Which of 13 crystals that contain titanium has a formation energy of -0.62 eV/atom within 0.04 eV/atom? To answer this, candidates were calculated one after another using PBE+D3(BJ) as implemented in GPAW 26.7.0. Earlier calculations provide the mean nearest-neighbour distance for every candidate. These values are collected in the following table.

```
candidate          mean nearest-neighbour distance (Å)
TiSn4S10 (C2/m)                                   2.53
ZrTi3N4Cl4 (Cmm2)                                 2.16
TiS2 (CdI2 type)                                  2.41
HfTiCl8 (P2)                                      2.32
TiSn2Se5S (P3m1)                                  2.64
Ti2Pt3Se9S (P3m1)                                 2.52
TiRe2WTe8 (Pm)                                    2.71
ZrHfTiTe6 (P3m1)                                  2.83
TiPtSe2S2 (P2/m)                                  2.46
LiTi3S6 (P-3m1)                                   2.42
TiWSe4 (P-6m2)                                    2.54
ZrTiSe4 (P2/m)                                    2.58
TiReS4 (P-6m2)                                    2.40
```

Among crystals that contain titanium, a larger mean nearest-neighbour distance has in earlier results mostly gone with a higher formation energy. The selection of candidates was guided accordingly.

For TiReS4, taken first, the result is -0.86 eV/atom.

Since the result is too low, a candidate with a larger mean nearest-neighbour distance was selected, namely Ti2Pt3Se9S (2.52 Å), which gives -0.67 eV/atom.

The last two results, connected by a straight line, point to a mean nearest-neighbour distance of around 2.55 Å. Of those remaining, TiWSe4 lies nearest at 2.54 Å and yields -0.76 eV/atom.

The calculation for TiWSe4 runs counter to the rule of thumb, indicating that factors other than the mean nearest-neighbour distance also play a role. Being below the target, this result points to a larger mean nearest-neighbour distance. TiSn2Se5S, with 2.64 Å, was therefore calculated next and gives -0.62 eV/atom.

This crystal meets the requirement, and no further candidates were examined.